A search is made among 9 crystals that contain nitrogen for an effective electron mass of 0.269 mₑ, within 0.010 mₑ. One candidate at a time is calculated, with PBEsol+D3(BJ) in SIESTA. A separate r2SCAN relaxation preceded these calculations.

The candidates and their band gap, taken from earlier calculations:

```json
[
  {"candidate": "Al3B5N8", "structure": "Cm", "band gap (eV)": 3.2},
  {"candidate": "AlIn3N4", "structure": "Pm", "band gap (eV)": 0.5},
  {"candidate": "AlN", "structure": "zinc blende", "band gap (eV)": 3.2},
  {"candidate": "SnH5CI3N2", "structure": "Amm2", "band gap (eV)": 0.7},
  {"candidate": "ZnGeN2", "structure": "Pna2_1", "band gap (eV)": 2.0},
  {"candidate": "Si2SnN4", "structure": "P2_1/m", "band gap (eV)": 2.3},
  {"candidate": "Al3Ga3In2N8", "structure": "Pm", "band gap (eV)": 1.2},
  {"candidate": "GaN", "structure": "zinc blende", "band gap (eV)": 1.8},
  {"candidate": "As3N5", "structure": "Imm2", "band gap (eV)": 1.0}
]
```

Earlier results for crystals that contain nitrogen show that those with a larger band gap mostly have a larger effective electron mass. This was used to guide the choice. First candidate: Al3B5N8. Result: 0.402 mₑ. The value lies above the target. A smaller band gap is therefore sought, and Si2SnN4, at 2.3 eV, gives 0.435 mₑ. For Si2SnN4, the result went the wrong way, contrary to expectation from the band gap. Other factors evidently play a part. The search is continued. Since the last value exceeds the target, a candidate with a smaller band gap is chosen. As3N5 (1.0 eV) gives 0.272 mₑ. This crystal matches the target, so the search is stopped. Total: three runs.